Searching crystals that contain indium for a wanted band gap

The task: among 10 crystals that contain indium, find a crystal with a band gap of 0.410 eV, within 0.030 eV. CP2K 2026.2 with LDA calculates one candidate after another. The crystal structures come from an earlier relaxation with r2SCAN. We start from the mean atomic mass of each candidate, which the table gives:

```json
[
  {"candidate": "InCu2 (P6_3/mmc)", "mean atomic mass (u)": 80.64},
  {"candidate": "Sc6AlInN8 (P2)", "mean atomic mass (u)": 32.72},
  {"candidate": "Al3In3Sb4As2 (P3m1)", "mean atomic mass (u)": 88.52},
  {"candidate": "Al2GaInTe3Se (Immm)", "mean atomic mass (u)": 87.53},
  {"candidate": "Al2Ga2InP5 (Imm2)", "mean atomic mass (u)": 46.31},
  {"candidate": "GaIn5N6 (P-4m2)", "mean atomic mass (u)": 60.66},
  {"candidate": "AlIn2Cu3O6 (C2/m)", "mean atomic mass (u)": 45.27},
  {"candidate": "InCuO2 (R-3m)", "mean atomic mass (u)": 52.59},
  {"candidate": "AlInBSb3 (Cm)", "mean atomic mass (u)": 86.32},
  {"candidate": "AlIn2N3 (P3m1)", "mean atomic mass (u)": 49.77}
]
```

To choose among the candidates, the search uses what earlier results show for crystals that contain indium, namely that a higher mean atomic mass mostly comes with a smaller band gap.

1. A first calculation for Al2GaInTe3Se yields 0.000 eV.
2. The value falls short, so the search moves to a lower mean atomic mass. GaIn5N6, at 60.66 u, returns 0.000 eV.
3. Too low, so we pick a crystal with a lower mean atomic mass, namely AlIn2Cu3O6 at 45.27 u. It yields 0.678 eV.
4. A linear estimate from the last two results points to a mean atomic mass near 51.35 u. The closest remaining candidate is InCuO2 (52.59 u), which yields 0.245 eV.
5. From a straight line through the last two results, the target corresponds to a mean atomic mass of about 49.80 u. Of the crystals left, AlIn2N3 (49.77 u) fits best and returns 0.391 eV.

With this result, the search has found the crystal it needs.